## A screen of crystals that contain ruthenium by volume per atom

Our aim was to find a candidate among 14 crystals that contain ruthenium with a volume per atom within 0.20 Å³ of 12.55 Å³. The calculations were done one crystal at a time in MACE with MACE-MPA-0. We already have the mean atomic mass for all candidates. It is given in the following table.

```
candidate           mean atomic mass (u)
Ta3Ru3N4 (P4mm)                     90.2
Co2NiRu (P-6m2)                     69.4
AgRu (WC type)                     104.5
Ru3Sb (Cu3Au type)                 106.2
CoNiPdRuSi8 (Cm)                    45.8
Ca2HfRuO6 (C2/m)                    45.6
Co3NiRu3 (R3m)                      77.0
RuMo (P3m1)                         98.5
TaRuW (Amm2)                       155.3
AlCoRuSn (P4mm)                     76.4
Rh2Ru5 (C2/m)                      101.6
NiPtRu2Si4 (Pm)                     71.0
RuBiO3 (R3m)                        71.6
FeRu (P4/nmm)                       78.5
```

Earlier results for crystals that contain ruthenium show that those with a higher mean atomic mass mostly have a larger volume per atom. We used this to guide which candidate to try. First we calculated RuMo: 14.86 Å³. The value is above the target, so we picked CoNiPdRuSi8, which has a lower mean atomic mass (45.8 u). Its result is 14.40 Å³. This is higher than we want, so we went to Ca2HfRuO6, whose mean atomic mass of 45.6 u is lower. We get 12.50 Å³. That is close enough, so this is the one.